**Adjusting biaxial strain in the (0001) plane to reach a set volume per atom for Cd4TeSeS2 (R3m)**

This report covers a search for the biaxial strain in the (0001) plane that gives Cd4TeSeS2 (R3m) a volume per atom of 29.8 Å³ within 0.1 Å³, based on PET-OMat-S calculations in UPET. The available settings are limited to -2, -1, 0, +1 and +2 %, and no runs are possible in between.

A first run at 0 % gives a value of 29.5 Å³. The result so far is too low, and stretching a crystal usually gives it more volume. On that basis the search continues with +2 %, which returns 30.2 Å³. A straight line through the last two runs reaches the target at about +0.9 %. The nearest available setting, +1 %, gives 29.8 Å³. The search ends here, since the result is close enough to the target. Total: three runs.